### Picking a crystal by its ionisation energy among films with (0001) faces

Out of 12 films with (0001) faces, we want the one with an ionisation energy of 6.01 eV, give or take 0.20 eV. Each candidate gets its own PBEsol run in VASP 6.6.1. Structures first, then these numbers. The structures were relaxed with PBE.

Each candidate has a known band gap from earlier calculations. They are listed below.

| candidate | crystal structure | film | band gap (eV) |
|---|---|---|---|
| Rh2O3(0001) | R-3c | 14.0 Å | 0.407 |
| ScAl2N3(0001) | P-3m1 | 12.7 Å | 2.702 |
| LiTaO3(0001) | R-3 | 19.3 Å | 4.424 |
| Ge5S4O6(0001) | – | 10 Å, S at the surface | 1.106 |
| SnO2(0001) | P3_221 | 8.5 Å | 1.743 |
| Li3Bi(0001) | P6_3/mmc | 8.5 Å | 0.933 |
| LaCl3(0001) | P6_3/m | 8.8 Å | 3.705 |
| Sn3N4(0001) | P6_3/m | 3.5 Å | 1.133 |
| Sc2O3(0001) | R-3c | 4.8 Å | 2.518 |
| SiO2(0001) | P3_121 | 7.3 Å | 3.494 |
| Y2O3(0001) | R-3c | 12.7 Å | 2.376 |
| GeO2(0001) | P3_221 | 9.6 Å | 3.229 |

For films with (0001) faces, a larger band gap mostly goes with a higher ionisation energy. That is what earlier results show. So it guides our choice.

For SnO2(0001), the ionisation energy is 7.55 eV. That's our starting point. The value is too high, so we move to a smaller band gap. We take Li3Bi(0001) (0.933 eV) and get 3.11 eV. Draw a straight line through the last two results. Target at a band gap of about 1.462 eV. So we take Sn3N4(0001), whose band gap is 1.133 eV. That gives 6.11 eV. This crystal fits. The search ends here.